### Screening crystals that contain indium for a chosen shear modulus

Our task is to find, among 12 crystals that contain indium, a crystal with a shear modulus of 14 GPa, within 3 GPa. Each candidate is calculated in turn with SevenNet-l3i5, using SevenNet 0.13.0. Earlier calculations provide the formation energy for each of the candidates, and we collect these values in the table that follows.

| candidate | structure | formation energy (eV/atom) |
|---|---|---|
| Hf2In2O7 | C2/m | -2.529 |
| Ti3InN2 | P6_3/mmc | -1.343 |
| Ga4InAs5 | I-4m2 | -0.318 |
| AlGa4InSb6 | P3m1 | -0.124 |
| In5Ni6Pd | Imm2 | -0.162 |
| NaMn2InS4 | I-42m | -0.718 |
| Hf3InN4 | Pm-3m | -1.176 |
| Al2GaInSbN3 | P1 | -0.285 |
| ScInO3 | R-3 | -2.528 |
| AlGaIn2S6 | P-6m2 | -0.592 |
| Ga4In2SbAs4P | Pm | -0.274 |
| Zr3Ti3In2C2 | Pmmm | -0.603 |

Since earlier results for crystals that contain indium mostly pair a higher formation energy with a lower shear modulus, we can use the formation energy to steer the search among these candidates.

Beginning with Hf2In2O7, we find a shear modulus of 29 GPa. As the last result is too high, we pick ScInO3, whose formation energy of -2.528 eV/atom is higher, and find 65 GPa. Against the rule of thumb, the result for ScInO3 moved away from the target, so the formation energy alone does not settle the matter. We proceed with the next step. As the last result is too high, we pick Hf3InN4, whose formation energy of -1.176 eV/atom is higher, and find 100 GPa. The rule of thumb fails for Hf3InN4, whose result lies further from the target, and this reminds us that the formation energy is not the only influence. We carry on with the search. Since the result is too high, AlGa4InSb6 comes next. Its formation energy of -0.124 eV/atom is higher. The calculation gives 16 GPa. This crystal thus meets the target of 14 GPa within the tolerance, and the search is complete after four runs.